The goal is the strain along [100] under uniaxial stress at which Nb3AlPtMo3 (Pmm2) has a volume per atom of 16.21 Å³, to within 0.01 Å³. Runs use PET-MAD-S 1.6 in UPET 0.3.1. Runs are restricted to -3, -2, -1 and 0 %, and no other settings can be requested.

Starting at 0 %, the result is 16.30 Å³. The value so far is too high. Since stretching a crystal usually gives it more volume, the next setting is −1 %, which gives 16.21 Å³. The result lies within the tolerance, and the search ends after two runs.